This part concerns ReWO6 (P4/mmm). Using PBE calculations in VASP, I search for the pressure at which its lattice parameter c is 7.6340 Å, give or take 0.0050 Å. My runs are restricted to 0, 2.5, 5, 7.5 and 10 GPa.

My first calculation was at 7.5 GPa. The result is 7.5549 Å. The value so far was too low. Since pressure usually shortens the lattice parameters, I moved to 5 GPa, on the side this points to, and obtained 7.5790 Å.

The linear estimate from the last two runs is about −0.7 GPa. At 0 GPa, the nearest setting I can use, the result is 7.6307 Å. This result lies within the tolerance, and I ended the search at this point.

The runs described in this report are summarised below in the order they were made.

| pressure (GPa) | c (Å) |
|---|---|
| 7.5 | 7.5549 |
| 5 | 7.5790 |
| 0 | 7.6307 |